To find the biaxial strain in the (110) plane that brings the volume per atom of Si3Ge (P-4m2) to 21.31 Å³ within 0.05 Å³, a series of PBEsol calculations was run in Quantum ESPRESSO 7.5. Calculations are, however, available only at 0, +1.2, +2.4 and +3.6 %, so the answer must be drawn from these settings alone.

Starting at 0 %, one obtains 20.61 Å³.

It is known that stretching a crystal usually gives it more volume. As the result obtained so far is too low, the search moves accordingly to +2.4 %, where the value is 21.19 Å³.

Continuing in the same direction to +3.6 %, one obtains 21.46 Å³.

The search ends without success. Settings +2.4 % and +3.6 % are adjacent and bracket the target of 21.31 Å³, yet both results fall outside the tolerance. Of these, +2.4 % comes closest, giving 21.19 Å³, and a straight line between the two results would meet the target at roughly +2.9 %.